Search among 11 crystals of space group Cmmm that contain bismuth for a Young's modulus of 64.27 GPa, tolerance 4.00 GPa. Method: MACE-MPA-0 in MACE 0.3.16, one candidate per run.

Volume per atom for each candidate, known from earlier calculations:

```
candidate,volume per atom (Å³)
BiSbS2O2,19.7
MgBi2O6,13.6
Ba4BiSb,44.6
Sr4BiSb,38.6
LaBi2,32.8
Bi2O5,17.9
Ca8Bi4SO,29.7
FeNiBi2,20.4
NaLiBi2O6,13.7
BiSbO4,14.7
NbBiO4,14.7
```

Earlier results on crystals of space group Cmmm that contain bismuth are used here. In that group, the Young's modulus is mostly lower where the volume per atom is larger.

1. Run 1 is Sr4BiSb. The Young's modulus comes out at 43.96 GPa.
2. Below target. Next candidate: LaBi2, whose volume per atom is smaller at 32.8 Å³. Result: 40.07 GPa.
3. The run on LaBi2 did not follow the volume per atom trend. The result moved away from the target. The search goes on. Since the value is too low, Ca8Bi4SO is chosen next for its smaller volume per atom of 29.7 Å³. It yields 66.58 GPa.

At 66.58 GPa, Ca8Bi4SO is close enough to 64.27 GPa. The search ends after three runs.